### Which strain along [001] under uniaxial stress sets the volume per atom of BaCrSb2 (I4/mmm) to a given value

Target: volume per atom of BaCrSb2 (I4/mmm) equal to 29.79 Å³ within 0.02 Å³, varying strain along [001] under uniaxial stress. Method SevenNet-0, code SevenNet. The setting can only take the values -2.25, -1.5, -0.75 and 0 %.

Starting at 0 % gives 30.06 Å³. The last value is too high, and stretching a crystal usually gives it more volume. The next setting is therefore -1.5 %, with a result of 29.83 Å³.

That step went the right way but not far enough, so next is -2.25 %: 29.73 Å³. Result: no match. The neighbouring settings -2.25 % and -1.5 % straddle 29.79 Å³, and neither is within the tolerance. -1.5 % is nearest, at 29.83 Å³, and a linear estimate between them places the target at about -1.80 %.